Solving for pressure at a prescribed lattice parameter b of NiCu3 (Cmmm)

Question: at which pressure does the lattice parameter b of NiCu3 (Cmmm) reach 4.062 Å, within 0.002 Å? Answered by calculations with AM05 in SIESTA 5.4.2. Restriction: the setting is limited to 0, 1.5, 3, 4.5 and 6 GPa.

Run 1 (0 GPa): 4.076 Å.

The value so far is too high. Since pressure usually shortens the lattice parameters, the next setting is 3 GPa, on the side this indicates. It gives 4.061 Å. The result lies within the tolerance around the target 4.062 Å. The search stops after two runs.